We have 10 crystals that contain silicon and want the one with a minimum direct gap of 0.493 eV, allowing 0.080 eV. The minimum direct gap is calculated with PBEsol in FLEUR for one candidate at a time. All calculations start from structures relaxed beforehand with PBE. Each candidate comes with a known mean atomic mass, shown in this table.

<table>
<tr><th>candidate</th><th>structure</th><th>mean atomic mass (u)</th></tr>
<tr><td>Ti3SiO8</td><td>C2/m</td><td>24.97</td></tr>
<tr><td>CdSiAs2</td><td>I-42d</td><td>72.58</td></tr>
<tr><td>SiGe</td><td>Pmna</td><td>50.36</td></tr>
<tr><td>ZnSiO3</td><td>C2/m</td><td>28.29</td></tr>
<tr><td>SiGe2</td><td>P3m1</td><td>57.78</td></tr>
<tr><td>Si3PbC4</td><td>P3m1</td><td>42.44</td></tr>
<tr><td>Si4SnC5</td><td>R3m</td><td>29.11</td></tr>
<tr><td>SiGe2</td><td>C2/m</td><td>57.78</td></tr>
<tr><td>Si5GeC4</td><td>I-4</td><td>26.11</td></tr>
<tr><td>Mg2SiO4</td><td>spinel</td><td>20.10</td></tr>
</table>

Among crystals that contain silicon, earlier results show the minimum direct gap mostly falling as the mean atomic mass rises: a higher mean atomic mass usually means a smaller minimum direct gap. This guides the search.

First we calculate CdSiAs2 and obtain 0.313 eV. Since we are below the target, we move to a lower mean atomic mass and try SiGe2 (P3m1), with a mean atomic mass of 57.78 u. This gives 0.505 eV. We are within the tolerance now, so the search stops here with this crystal after two runs.